Log: screening crystals that contain molybdenum by degree of spin polarisation near the Fermi level

Goal: among 9 crystals that contain molybdenum, one with a degree of spin polarisation near the Fermi level of 21 %, within 2 %. I run PW91 in FLEUR on the candidates one after the other. The crystal structures had been relaxed with PBEsol before these calculations. Candidates with their mean atomic mass, known in advance:

| candidate | structure | mean atomic mass (u) |
|---|---|---|
| In2Fe3Mo3 | R-3m | 85.63 |
| Al2Fe3Mo3 | R-3m | 63.67 |
| Ga2Fe3Mo3 | R-3m | 74.35 |
| MoO2 | I4_1/amd | 42.65 |
| Fe3Mo3Sn2 | R-3m | 86.60 |
| MoO2 | rutile | 42.65 |
| CoNi2Mo2 | I4mm | 73.64 |
| MnMo | Cmmm | 75.44 |
| Ba2ZrMoO6 | Fm-3m | 55.78 |

Earlier results for crystals that contain molybdenum show that those with a higher mean atomic mass mostly have a lower degree of spin polarisation near the Fermi level. I use this to choose the next candidate.

The first candidate is CoNi2Mo2, and its degree of spin polarisation near the Fermi level comes out as 47 %. Above target. Next candidate: Fe3Mo3Sn2, mean atomic mass 86.60 u, which is higher. It gives 21 %. This is within tolerance, so the search ends here after two runs.